Calculations with r2SCAN, performed in GPAW 26.7.0, were used to establish at which pressure the lattice parameter c of ScAlP2 (P3m1) came to 6.6310 Å within a tolerance of 0.0050 Å. No settings other than 0, 1, 2 and 4 GPa could be used for the runs.

At 0 GPa, the initial calculation yielded 6.6565 Å. The current value was too high, and because pressure usually shortens the lattice parameters, the search turned to the side this implied. At 2 GPa the result was 6.6066 Å.

A straight line through the last two results reached the target at about 1.0 GPa. The nearest available setting was 1 GPa, which gave 6.6307 Å. This value satisfied the tolerance set for the target, and the search finished after three runs in total.

The following table records every run in the sequence in which it was carried out.

```
pressure (GPa)   c (Å)
0               6.6565
2               6.6066
1               6.6307
```